Finding the share of Si replaced by Ge at which CdSiAsP (Cc) reaches a target lattice parameter c

For CdSiAsP (Cc), the share of Si replaced by Ge is sought at which the lattice parameter c equals 6.74 Å to within 0.01 Å. The runs use PBEsol in VASP 6.6.1. Calculations can be done at 0, 25, 50, 75 and 100 % and at no other setting.

Starting at 0 %, the result is 6.69 Å. A value that is too low at the outermost setting leaves a single direction open. The search therefore continues with 50 % and obtains 6.77 Å.

A straight line through the two latest results crosses the target near 31 %. The closest available setting is 25 %, and it yields 6.73 Å. The result lies close enough to 6.74 Å, so the search stops after three runs.